The task is to find one of 8 crystals that contain cadmium whose maximum zone-centre phonon frequency without LO shift is 300.78 cm⁻¹, within 10.00 cm⁻¹. The maximum zone-centre phonon frequency without LO shift is obtained from calculations with PBE in VASP 6.6.1, made for a single candidate at a time.

The table below gives the bulk modulus of every candidate, taken from earlier calculations.

| candidate | bulk modulus (GPa) |
|---|---|
| Cd4Te2SeS (P3m1) | 41 |
| MgZnCd2O4 (P3m1) | 101 |
| ZnCdHgS3 (P3m1) | 56 |
| Sc2CdO4 (spinel) | 140 |
| Cd4HgS5 (R3m) | 53 |
| Y2CdSe4 (spinel) | 52 |
| Mg2ZnCdTe4 (Pm) | 36 |
| Ga2CdS4 (I-4) | 37 |

In earlier results for crystals that contain cadmium, the bulk modulus and the maximum zone-centre phonon frequency without LO shift have mostly risen together, so that a higher bulk modulus points to a higher maximum zone-centre phonon frequency without LO shift. This serves as a guide for the search.

We begin with Y2CdSe4, for which the calculation gives 223.46 cm⁻¹. The value is below the target, and the next candidate is therefore ZnCdHgS3, whose bulk modulus of 56 GPa is higher. Its result is 305.94 cm⁻¹. That agrees with 300.78 cm⁻¹ within the tolerance, so this crystal is the one we were looking for.